### Search over the share of Zn replaced by Mg for a target volume per atom in ZnAu (CsCl type)

We determine the share of Zn replaced by Mg at which the volume per atom of ZnAu (CsCl type) reaches 16.855 Å³ within 0.200 Å³, using PBEsol calculations in VASP 6.6.1. Calculations are available only at the following settings: 0, 33.3, 66.7 and 100 %.

Starting at 0 %, the calculation returns 15.328 Å³. With the first result, obtained at the end of the range, lying below the target, the remaining candidates all lie on one side. 66.7 % follows and yields 16.527 Å³.

A straight line through the last two runs reaches the target at about 85 %. The nearest available setting, 100 %, gives 17.277 Å³. The target of 16.855 Å³ falls between the results of the adjacent settings 66.7 % and 100 %, and neither result lies within the tolerance, so no setting qualifies. The best available is 66.7 %, giving 16.527 Å³. Interpolating linearly gives an estimate of about 81 %.

The following table gives each run described above, in the order in which it was made.

| share replaced (%) | volume per atom (Å³) |
|---|---|
| 0 | 15.328 |
| 66.7 | 16.527 |
| 100 | 17.277 |